# Adjustment of biaxial strain in the (001) plane to set the strain normal to the plane of CuSnO2 (P4mm)

The biaxial strain in the (001) plane is sought at which CuSnO2 (P4mm) has a strain normal to the plane of 1.73 %, with a tolerance of 0.20 %. Calculations with rev-vdW-DF2 in VASP decide the question. The set of permitted settings is restricted to -1, -0.5, +0.5 and +1 %.

Starting at -0.5 %, the result is 0.83 %. The setting -1 % is chosen next, since the value so far is too low and a crystal that is stretched in a plane usually gets thinner across it. The calculation at -1 % gives 1.78 %. The tolerance is met, and no further runs are needed. The search took two runs.